The aim here is to find the biaxial strain in its plane at which the band gap of Sb2Te3 (single layer) equals 0.915 eV to within 0.007 eV. The calculations use r2SCAN as implemented in GPAW 26.7.0. The crystal structures used in these calculations had previously been relaxed with LDA. Calculations are available only at -1, -0.5, 0, +0.5 and +1 %.

The initial run is made at 0 % and gives 0.967 eV. Since the result is too high and its dependence on the setting is not yet known, a second run follows at +1 %. It yields 0.854 eV. A straight line through the last two runs reaches the target at about +0.46 %. The nearest available setting is +0.5 %, which gives 0.911 eV. With this result inside the tolerance, the search is complete.

Every run mentioned above appears in the following table, ordered as the runs were carried out.

| strain (%) | band gap (eV) |
|---|---|
| 0 | 0.967 |
| 1 | 0.854 |
| 0.5 | 0.911 |